# Searching crystals of space group Pmn2_1 for a target maximum zone-centre phonon frequency without LO shift

Using PET-MAD-S 1.6 in UPET, we calculate the maximum zone-centre phonon frequency without LO shift of 9 crystals of space group Pmn2_1 one by one until one reaches 377.7 cm⁻¹, within 10.0 cm⁻¹.

The table below lists the mean nearest-neighbour distance of each candidate, taken from earlier calculations.

| candidate | mean nearest-neighbour distance (Å) |
|---|---|
| Pd2GeSn | 2.58 |
| AlCd2AgS4 | 2.37 |
| Ru2AsP | 2.39 |
| GeSn2C | 2.30 |
| Sr2LiInSb2 | 3.05 |
| Mg2SeS | 2.48 |
| HfWO5 | 1.88 |
| ZrTiSi2 | 2.53 |
| Zr2SiGe | 2.63 |

To choose among the candidates, we use what earlier results for crystals of space group Pmn2_1 show: a larger mean nearest-neighbour distance mostly comes with a lower maximum zone-centre phonon frequency without LO shift.

For AlCd2AgS4, the first candidate, the calculated maximum zone-centre phonon frequency without LO shift is 439.5 cm⁻¹. That is too high, so the next candidate has a larger mean nearest-neighbour distance: Ru2AsP, with 2.39 Å. It gives 383.1 cm⁻¹. That is within the tolerance of the target, and this crystal is the one we wanted.